# Dependence of the band gap of Al2B3N5 (R3m) on the strain along [0001] under uniaxial stress and choice of a working point

We look for the strain along [0001] under uniaxial stress that brings the band gap of Al2B3N5 (R3m) to 2.849 eV within 0.020 eV, calculating with PBE in CP2K 2026.2. The geometries come from a prior relaxation with PBEsol, a method other than the one used for the properties. Within this protocol, a run can be made at each of -1.5, 0, +1.5 and +3 %, and at no setting outside this list.

We begin at 0 %, which yields 2.703 eV. This is too low. One run does not show which way to move, so a second run is made at +3 %. It gives 2.389 eV.

A straight line through the last two runs reaches the target at about −1.4 %. The nearest available setting is −1.5 %, which gives 2.854 eV. This is within tolerance: −1.5 % gives 2.854 eV, close enough to 2.849 eV. That concludes the search after three runs.